## Adjustment of biaxial strain in the (0001) plane to set the density of ScAlO3 (R3c)

The aim was to find the biaxial strain in the (0001) plane at which the density of ScAlO3 (R3c) reached 4.278 g/cm³, within 0.008 g/cm³. This was answered with LDA calculations in Quantum ESPRESSO 7.5. Only the settings -1.6, -0.8, 0, +0.8 and +1.6 % were available for the runs.

The run at 0 % came first and gave 4.198 g/cm³.
The result up to this point was too low, and stretching a crystal usually lowers its density. The search therefore went on with -0.8 %, which gave 4.237 g/cm³.
From the last two runs, a linear estimate pointed to about -1.64 %. At -1.6 %, the nearest setting available, the result was 4.277 g/cm³.
This was close enough to 4.278 g/cm³, and the search was closed after three runs.